A sequence of runs with PET-OMat-S in UPET is carried out to identify the biaxial strain in the (110) plane at which the mean nearest-neighbour distance of Ba2ZrPbO6 (P4/mmm) equals 2.2900 Å within 0.0010 Å. The settings considered here are restricted to -1, -0.5, 0, +0.5 and +1 %.

The search is begun at +0.5 %, where 2.3003 Å is found. It is known that stretching a crystal usually moves its atoms apart. With the current value too high, the calculation was therefore repeated at -0.5 %, which yielded 2.2902 Å. With this value, the target of 2.2900 Å is met within the tolerance, so the search was ended after two runs.